# CaTl2Si2 (P4mm): solving for the biaxial strain in the (110) plane at a wanted density

Target: density of CaTl2Si2 (P4mm) equal to 5.56 g/cm³ within 0.01 g/cm³, varying biaxial strain in the (110) plane. Method PBE, code GPAW. There are no runs outside -1, -0.5, 0, +0.5 and +1 %, so intermediate settings cannot be checked.

The initial calculation at 0 % gives 5.59 g/cm³.

The last value is too high, and stretching a crystal usually lowers its density. The next setting is therefore +1 %, with a result of 5.52 g/cm³.

A straight-line estimate through the last two runs gives about +0.43 %. Running the nearest setting, +0.5 %, yields 5.56 g/cm³.

This meets the target within the tolerance. Total: three runs.